To find the pressure that brings the volume per atom of Sc2AlGaO6 (Cm) to 11.052 Å³ within 0.040 Å³, a series of MACE-MPA-0 calculations was run in MACE. Calculations are, however, available only at 0, 4, 8 and 12 GPa, so the answer must be drawn from these settings alone.

A first calculation at 0 GPa produces 11.324 Å³.

Because pressure lowers the volume per atom, a value that is too high indicates which side of the range to explore. The next run, at 4 GPa, yields 11.033 Å³.

With the target met to within the tolerance, nothing further is required.

An interpolation between the calculated points puts the exact value of 11.052 Å³ at roughly 3.74 GPa.